The task is to identify which of 13 point defects in crystals that contain tantalum has a change in volume per atom of 1.476 % within 0.100 %. Candidates are calculated one after another with PBE, using SIESTA.

Values of distance to the site's neighbours from earlier calculations are given below for all candidates.

<table>
<tr><th>candidate</th><th>crystal structure</th><th>defect</th><th>mean distance to neighbours (Å)</th></tr>
<tr><td>LiScTaS4</td><td>P2/m</td><td>6.25% Cl</td><td>2.7576</td></tr>
<tr><td>TaMo</td><td>Cmmm</td><td>25% Nb</td><td>2.8201</td></tr>
<tr><td>TaNbO5</td><td>Pm</td><td>W-doped, cell of 28 atoms</td><td>1.9596</td></tr>
<tr><td>Ta2O5</td><td>Cmmm</td><td>12.5% W</td><td>1.9631</td></tr>
<tr><td>K2TaNbO6</td><td>P4/mmm</td><td>16.7% Cl</td><td>2.3122</td></tr>
<tr><td>TaNb4N5</td><td>Amm2</td><td>12.5% Zr</td><td>2.2819</td></tr>
<tr><td>TaSiC2</td><td>P6_3mc</td><td>12.5% Sb</td><td>2.1644</td></tr>
<tr><td>TaNb</td><td>P4/nmm</td><td>25% Hf</td><td>2.9988</td></tr>
<tr><td>Ti3TaSi4</td><td>Pmmm</td><td>16.7% Hf</td><td>2.8859</td></tr>
<tr><td>TaNb2N3</td><td>R32</td><td>B-doped, −1% biaxial strain in the (0001) plane, cell of 24 atoms</td><td>2.2285</td></tr>
<tr><td>Ta3Al5</td><td>Pmmm</td><td>8.33% Zr, +1.2% biaxial strain in the (010) plane</td><td>2.9073</td></tr>
<tr><td>ZrTaCN</td><td>R3m</td><td>14.3% Nb, +4.5% biaxial strain in the (0001) plane</td><td>2.3200</td></tr>
<tr><td>TaN</td><td>WC type</td><td>25% Hf, −2.4% biaxial strain in the (0001) plane</td><td>2.2278</td></tr>
</table>

Candidates were chosen with reference to earlier results for point defects in crystals that contain tantalum, which show that a larger distance to the site's neighbours mostly goes with a larger change in volume per atom.

Starting with Ta2O5 with 12.5% W, a value of -0.490 % is obtained. Since the value is too low, the search moves to a larger distance to the site's neighbours. For TaSiC2 with 12.5% Sb, with 2.1644 Å, 1.138 % is obtained. A linear estimate from the two most recent results points to a distance to the site's neighbours of about 2.2062 Å. The nearest remaining candidate is TaN with 25% Hf, with 2.2278 Å, for which 0.522 % is obtained. The result for TaN with 25% Hf departs from the target despite the rule of thumb. Since the distance to the site's neighbours is evidently not all that matters, the search is continued with the remaining candidates. A crystal with a larger distance to the site's neighbours is required because the result lies below the target. ZrTaCN with 14.3% Nb, with a distance to the site's neighbours of 2.3200 Å, is calculated next and gives 0.029 %. Against the expected tendency, ZrTaCN with 14.3% Nb gives a value further from the target, so the distance to the site's neighbours cannot be the sole criterion. Further calculations are performed. With the result below the target, LiScTaS4 with 6.25% Cl is selected next for its larger distance to the site's neighbours of 2.7576 Å. This yields 1.455 %. This is within the tolerance of the target, 1.476 %, and this crystal is therefore identified as the one sought. The search ended after five runs.